### Finding the biaxial strain in the (001) plane that gives AlP (zinc blende) a chosen mean nearest-neighbour distance

At what biaxial strain in the (001) plane does the mean nearest-neighbour distance of AlP (zinc blende) come to 2.4263 Å, give or take 0.0009 Å? This search answers the question with GFN1-xTB calculations run in tblite. Runs are available at 0, +0.75, +1.5 and +2.25 % and at no other settings.

We begin at 0 % and obtain 2.4082 Å. The value obtained so far is too low. Since stretching a crystal usually moves its atoms apart, the next run uses +0.75 %, which gives 2.4143 Å.

The linear estimate from the last two runs is about +2.23 %. The nearest setting we can use is +2.25 %, and it gives 2.4262 Å. The result is close enough to the target of 2.4263 Å, and no further runs are needed.